## Searching crystals of space group Pnma that contain sulfur for a crystal with a chosen band gap

The task is to pick out, among 11 crystals of space group Pnma that contain sulfur, one with a band gap of 0.678 eV, within 0.040 eV. Each candidate is calculated in turn with PBE+D3(BJ) in VASP 6.6.1.

Previous calculations supply the starting point here, namely the volume per atom of each candidate:

| candidate | volume per atom (Å³) |
|---|---|
| BiSCl | 25.28 |
| BiSBr | 26.80 |
| SbSI | 28.80 |
| BiSbS3 | 23.86 |
| YCuS2 | 19.60 |
| IrS2 | 16.56 |
| AsSI | 26.39 |
| BiSI | 29.86 |
| P2S3 | 19.28 |
| As2S3 | 20.77 |
| CuSbS2 | 20.10 |

Past results for crystals of space group Pnma that contain sulfur suggest that a larger volume per atom mostly comes with a larger band gap. The search leans on that tendency when picking candidates. The search starts with IrS2, which gives 0.544 eV. The value lies below the target. A larger volume per atom is needed, and P2S3, with 19.28 Å³, gives 0.702 eV. The result sits close enough to the target to settle the matter, and the search ends with this crystal after two runs.